### Biaxial strain in the (0001) plane required for a given in-plane stress in AlIn2B5N8 (P3m1)

The biaxial strain in the (0001) plane at which AlIn2B5N8 (P3m1) attains an in-plane stress of 6.7 GPa, within 0.7 GPa, is sought through calculations with MACE-MPA-0 in MACE. The computed data cover only the settings -2, -1, +1 and +2 %.

At -2 % the result is -6.4 GPa. With the current value too low, the search moves to -1 %, because more stretching needs more tensile stress. This setting gives -3.2 GPa. A linear estimate places the target at about +2.1 %. The run at the nearest setting, +2 %, yields 7.0 GPa. As this lies within the tolerance, no further runs are needed. The search took three runs.

All runs are summarized below in the order in which they were carried out.

```
strain (%)  in-plane stress (GPa)
-2                           -6.4
-1                           -3.2
2                             7.0
```